For Mg2Pb3Se5 (I4/mmm), the transverse strain depends on strain along [100] under uniaxial stress. The aim is a value of -0.310 %, within 0.040 %. The calculations are done with PBE in VASP. The settings at which a calculation may be performed are restricted to -1.6, -0.8, +0.8 and +1.6 %.

The first result is -0.450 %. It comes from the run at +1.6 %. So far the result was too low. It is known that a crystal that is stretched in one direction usually shrinks across it. That pointed to +0.8 % as the next setting. The run gave -0.226 %. No setting meets the target of -0.310 %. The target lies between the results for +0.8 % and +1.6 %. These two settings are neighbours. Neither result is within the tolerance. The closest is +0.8 %, at -0.226 %. A straight line between the two results reaches -0.310 % at about +1.10 %.